We are looking for a crystal among 9 films with (010) faces whose electron affinity is 3.67 eV to within 0.05 eV. The electron affinity is calculated for one candidate after another, using HSE06@PBE in GPAW. Before these calculations, the structures had been relaxed with another method, LDA. Before starting, it helps to look at the band gap of the candidates, which earlier calculations have already provided.

\begin{tabular}{lrrr}
\hline
candidate & crystal structure & film & band gap (eV) \\
\hline
SiGeSnN4(010) & P2\_1/m & 7.8 Å & 1.26 \\
SiGeN2O(010) & Cc & 8.4 Å & 3.78 \\
AlGa2In2As5(010) & Cm & 6.1 Å & 0.85 \\
Si2N2O(010) & Cmc2\_1 & 5.5 Å & 4.08 \\
Ga2Te3(010) & Cc & 14.2 Å & 0.95 \\
Ga2InAs3(010) & Imm2 & 18.3 Å & 1.23 \\
AlIn3As4(010) & Cm & 6.3 Å & 0.87 \\
Pb2SeS(010) & C2/m & 8.4 Å & 1.68 \\
GeSnS2(010) & Cm & 3.9 Å & 1.70 \\
\hline
\end{tabular}

To choose among the candidates, we relied on a trend seen in earlier results for films with (010) faces: a larger band gap mostly goes with a smaller electron affinity.

The calculation for SiGeSnN4(010), the first candidate, gives 5.17 eV.

This is too high, so we next take a crystal with a larger band gap: Si2N2O(010), whose band gap is 4.08 eV. It gives 3.16 eV.

That lies below the target, so we move to SiGeN2O(010), which has a smaller band gap of 3.78 eV. The calculation gives 3.68 eV.

This crystal fulfils the target of 3.67 eV. It is the one we were looking for, found after three runs.